Among 13 crystals that contain aluminium, which one has a minimum direct gap of 0.9 eV, within 0.1 eV? We calculate the minimum direct gap one candidate at a time with PBE in SIESTA 5.4.2. For every candidate the mean atomic mass is already known, and here it is:

```
candidate  structure  mean atomic mass (u)
CsAlSO          Pmm2                 51.99
Sc3Al2N5        R-3m                 25.89
AlBAs2         P-4m2                 46.91
AlBN2           P3m1                 16.45
AlIn5N6         P31m                 57.09
SrAl2SnO6        R32                 35.63
AlGa4InP6         Cm                 50.54
Al3SbAsP        P3m1                 51.43
LuMgAlO4        I4mm                 41.46
Li2AlGaO4     C222_1                 21.82
LaAl2BiO6      I-42m                 49.78
Sc5AlN6         P31m                 27.98
Al4SbAsP2         Cm                 45.82
```

So, going by earlier results for crystals that contain aluminium, a higher mean atomic mass mostly means a smaller minimum direct gap, and that is how the candidate is chosen.

Our first pick is AlIn5N6. It comes out at 0.3 eV. Since that is too low, Al3SbAsP, with a lower mean atomic mass of 51.43 u, is next. Result: 0.6 eV. Drawing a straight line through the last two points, the target should sit near a mean atomic mass of 45.77 u. The closest remaining candidate is Al4SbAsP2, at 45.82 u, which gives 0.9 eV. That settles it: this crystal is the one we were looking for.